A target shear modulus among crystals that contain oxygen

I searched 11 crystals that contain oxygen for a shear modulus of 38 GPa, allowing 2 GPa either way, calculating one candidate at a time with SevenNet-0 in SevenNet 0.13.0.

For reference, this table shows the volume per atom of each candidate from earlier calculations.

```
candidate           structure  volume per atom (Å³)
NbSeO                    Cmmm                  16.9
Zr6Al2CO                 C2/m                  17.7
TiTaO4                 P2_1/c                  11.5
Ti4Pb2ClO9F                Cm                  14.2
Zr2HfNbO8                  Cm                  14.4
ZrHf2NbO8                 R3m                  10.9
BaSrTiNbO6               P4mm                  13.4
AlInO3                    R3m                  11.3
LuCuO3       cubic perovskite                  10.5
ZnGa4CdO8               F-43m                  11.4
Ba3Y2O5F2              I4/mmm                  18.8
```

I chose candidates using a trend from earlier results for crystals that contain oxygen. Within this group, a larger volume per atom is mostly accompanied by a lower shear modulus.

First I calculated ZnGa4CdO8 and got 54 GPa. That is too high, so I moved to a crystal with a larger volume per atom: BaSrTiNbO6, at 13.4 Å³. It gave 78 GPa. Against the rule of thumb, BaSrTiNbO6 took the value further from the target. The volume per atom evidently does not decide everything, but I continued the search. Since the result was too high, the next candidate needed a larger volume per atom. I chose Ba3Y2O5F2, with 18.8 Å³, and got 37 GPa. That matches the target of 38 GPa within the tolerance, which makes this crystal the one sought. The search took three runs.